**Tuning the maximum zone-centre phonon frequency without LO shift of GaAs (wurtzite) by biaxial strain in the (0001) plane**

For GaAs (wurtzite), we search for the biaxial strain in the (0001) plane that gives a maximum zone-centre phonon frequency without LO shift of 252 cm⁻¹ within 1 cm⁻¹. The runs use PET-OMat-S+D3(BJ) in UPET 0.3.1. Calculations are available only at -2.4, -1.2, 0, +1.2 and +2.4 %.

A first run at 0 % yields 263 cm⁻¹.

This is too high. One run does not show which way to go. A second run at +2.4 % gives 252 cm⁻¹. The tolerance is met, and the search ends here.